The question addressed here is what biaxial strain in the (0001) plane gives Ti6AlSiC4 (P-6m2) a density of 4.471 g/cm³, allowing a deviation of 0.009 g/cm³. It is answered by calculations with PBEsol in VASP 6.6.1. Calculations are available only at 0, +1, +2 and +3 %.

The search begins at +2 %, where the result is 4.339 g/cm³. The result up to this point is too low. Given that stretching a crystal usually lowers its density, the setting 0 % is taken next, and it gives 4.467 g/cm³. The result is within the tolerance, so no further runs are needed. The search required two runs in total.